Screening crystals of space group Cc for a target Young's modulus

The task is to pick out, among 10 crystals of space group Cc, one with a Young's modulus of 37.50 GPa, within 3.00 GPa. Each candidate is calculated in turn with PET-OMAD-S in UPET.

What earlier calculations tell us about the volume per atom of the candidates is summarised in this table.

| candidate | volume per atom (Å³) |
|---|---|
| Ga2S3 | 21.33 |
| In2S3 | 25.48 |
| ZnWSe4 | 22.26 |
| AlInS3 | 23.75 |
| TiAl2WSn2 | 19.54 |
| ZnCd3HgSe5 | 26.97 |
| ZnBeCdTe3 | 27.71 |
| MgAg2SnTe3S | 29.92 |
| Al2S3 | 21.22 |
| Pd4Ge2SnPb | 17.77 |

For crystals of space group Cc, previous calculations show that those with a larger volume per atom usually have a lower Young's modulus, and the search makes use of this trend. The calculation begins with ZnCd3HgSe5 and returns 46.27 GPa. The value lies above the target. A larger volume per atom is needed, and ZnBeCdTe3, with 27.71 Å³, gives 56.72 GPa. ZnBeCdTe3 breaks the rule of thumb by moving away from the target, so more than the volume per atom must be at work. The search continues nonetheless. Since the value is above the target, the search moves to a crystal with a larger volume per atom, namely MgAg2SnTe3S (29.92 Å³), which gives 34.54 GPa. That falls inside the tolerance, so this is the crystal the search set out to find.